We searched 10 crystals of two elements for one with a mean nearest-neighbour distance of 2.124 Å, to within 0.050 Å. Candidates were calculated one after the other with PET-OMAD-S in UPET.

The table below lists the mean atomic mass of each candidate, which is already known.

| candidate | structure | mean atomic mass (u) |
|---|---|---|
| LuB2 | P6/mmm | 65.5 |
| Ca3La | Cu3Au type | 64.8 |
| ZnN | zinc blende | 39.7 |
| Zr3Ti | Cu3Au type | 80.4 |
| YPb3 | Cu3Au type | 177.6 |
| YSi2 | R-3m | 48.4 |
| Hf2Si | I4/mcm | 128.4 |
| V3As | Pm-3n | 56.9 |
| Si4C | C2/m | 24.9 |
| ZrN | P6_3/mmc | 52.6 |

The choice is guided by earlier results for crystals of two elements: those with a higher mean atomic mass mostly also have a larger mean nearest-neighbour distance.

The first candidate is ZnN, whose mean nearest-neighbour distance comes out as 1.954 Å. Since the result is too low, we moved to a higher mean atomic mass and calculated ZrN (52.6 u), obtaining 2.161 Å. This crystal satisfies the target of 2.124 Å, which ends the search.